Searching sheets that contain germanium for a wanted minimum direct gap

The question was which of 13 sheets that contain germanium had a minimum direct gap of 2.78 eV, within 0.09 eV. We calculated the minimum direct gap one candidate at a time, with r2SCAN in the unnamed plane-wave code.

The table shows the mean nearest-neighbour distance of the candidates, as found in earlier calculations.

```
candidate     mean nearest-neighbour distance (Å)
YGe2SbS5                                   2.6798
PtGe2Se3S3                                 2.4283
CdGeSn2O4                                  2.0820
Ge3BiSb5Te12                               2.9787
ZnGeSn2O4                                  2.0022
GaGe2SbS5                                  2.5947
GeBiSbTe4                                  2.9902
GeSnSe3S                                   2.5363
Ge2BrN                                     2.1531
GeSeS                                      2.4710
ScGeSbTe4                                  2.8934
MgGeSn2O4                                  2.0168
Ge2BiSbS5                                  2.7004
```

Earlier results for sheets that contain germanium showed a pattern. Those with a larger mean nearest-neighbour distance mostly had a smaller minimum direct gap. This guided the choice.

CdGeSn2O4 was calculated first. The minimum direct gap was 1.60 eV.

The value fell short, so we moved to a smaller mean nearest-neighbour distance. ZnGeSn2O4, at 2.0022 Å, gave 2.83 eV.

The crystal matched the target. We stopped here.